The lattice parameter a of Si (diamond) is to be brought to 5.9076 Å, within 0.1000 Å, by choosing the share of Si replaced by Sn. The calculations use UPET 0.3.1 with PET-OMat-S. Calculations can be done at 0, 12.5, 62.5, 75 and 100 % and at no other setting.

Starting at 75 %, the result is 6.3626 Å. Too high as it stands, the result leaves the direction open, so a second run is made at 100 %, giving 6.6543 Å.

By a linear estimate from the last two runs, the target lies at about 36 %. The next run is at 12.5 %, the nearest available setting, and gives 5.6079 Å. The results at 12.5 % and 75 % enclose the target. The next run is therefore at 62.5 %, between them, and yields 6.2175 Å. The results for the adjacent settings 12.5 % and 62.5 % enclose 5.9076 Å, yet each lies outside the tolerance. The closest result belongs to 12.5 % and amounts to 5.6079 Å. Joining the two results by a straight line gives an estimate of about 37 % for the target.